Calculations with evGW0@r2SCAN in VASP 6.6.1 were performed for one candidate at a time, to identify which of 12 crystals of two elements has a band gap of 3.5 eV within 0.2 eV. All crystal structures were relaxed beforehand with r2SCAN+D3(BJ). The following table lists the known mean atomic mass of each candidate.

| candidate | structure | mean atomic mass (u) |
|---|---|---|
| Se2C | rutile | 57 |
| Te2C | Pbcn | 89 |
| RuO4 | C2/c | 33 |
| InSe | P6_3mc | 97 |
| WS2 | R3m | 83 |
| AuCl3 | P2_1/c | 76 |
| SO2 | Aea2 | 21 |
| HfS2 | CdI2 type | 81 |
| SeO2 | Aea2 | 37 |
| Te2C | rutile | 89 |
| MoF6 | Pnma | 30 |
| ZrS2 | CdI2 type | 52 |

The choice of candidates relied on earlier results for crystals of two elements, in which the band gap is mostly smaller where the mean atomic mass is higher. Starting with Se2C, the band gap comes out as 4.6 eV. The result is too high. The next candidate, AuCl3, has a higher mean atomic mass (76 u) and gives 3.5 eV. The result matches the target of 3.5 eV within the tolerance, so this is the crystal sought.